# Finding the pressure that gives AlP (zinc blende) a chosen band gap

Suppose we need the band gap of AlP (zinc blende) to be 1.299 eV, within 0.008 eV. We find the pressure that achieves this by calculating with PBEsol+D3 in GPAW at one setting after another. Runs were not possible at arbitrary settings. We could use 0, 2, 4, 6 and 8 GPa and no others.

At 0 GPa, the starting point, the calculation yields 1.426 eV. We started at the edge of the range of settings. That result was too high, which left only the settings on one side as candidates. Of these, 4 GPa came next, with a result of 1.341 eV.

From a linear estimate based on the last two runs, about 6.0 GPa should reach the target. The closest setting available is 6 GPa, giving 1.301 eV. This result meets the target within the tolerance, so we stopped the search at this point.